## Search over the pressure for a specified density in GaBP2 (P3m1)

At what pressure does the density of GaBP2 (P3m1) reach 3.815 g/cm³, to within 0.009 g/cm³? This is answered with a series of PET-MAD-S 1.6 calculations in UPET. Runs are possible at 0, 1.5, 3 and 6 GPa and at no other setting.

A first calculation at 0 GPa returns 3.760 g/cm³.

At this point the result is too low. It is known that pressure raises the density, so the search moves to 3 GPa, obtaining 3.858 g/cm³.

A straight line through the last two runs reaches the target at about 1.7 GPa. The nearest available setting is 1.5 GPa, which gives 3.810 g/cm³.

This lies within the tolerance, so the search ends.

The following table records each of the runs in turn, from first to last.

```
pressure (GPa),density (g/cm³)
0,3.760
3,3.858
1.5,3.810
```